The question here is which of 13 crystals that contain tin has a minimum direct gap of 4.811 eV, within 0.080 eV. We calculate the minimum direct gap for one candidate at a time, using HSE06 in VASP 6.6.1. The crystal structures had been relaxed with r2SCAN+rVV10 before these calculations. We start from the known mean atomic mass of each candidate, listed here.

```
candidate       structure  mean atomic mass (u)
Ca2GeSnF8            P4mm                    35
ZnSn4S5            I4/mmm                    70
BaSnBr2O2            P4mm                    75
SnPbTeSe               Pm                   133
TiSn2S6             P-31m                    53
TiSn2Se4S2          P-3m1                    74
MgCdSn2O4            P4mm                    55
TiSn3SeS7            P3m1                    59
ZnCdSnO3             P4mm                    57
SnO                Pmn2_1                    67
Sc6Sn3Te11Se           Cm                   100
SnTe               Cmc2_1                   123
SnS           zinc blende                    75
```

In crystals that contain tin, as earlier results show, the minimum direct gap mostly decreases as the mean atomic mass becomes higher. This served as our guide in the search. The search begins with TiSn2Se4S2. Its minimum direct gap is 0.927 eV. Too low, so we move to a lower mean atomic mass. The candidate TiSn2S6 has 53 u and gives 1.166 eV. The last result falls short, so we go to Ca2GeSnF8, where the mean atomic mass is lower (35 u). The calculation gives 4.798 eV. This crystal is the one the search was after. Finding it took three runs in total.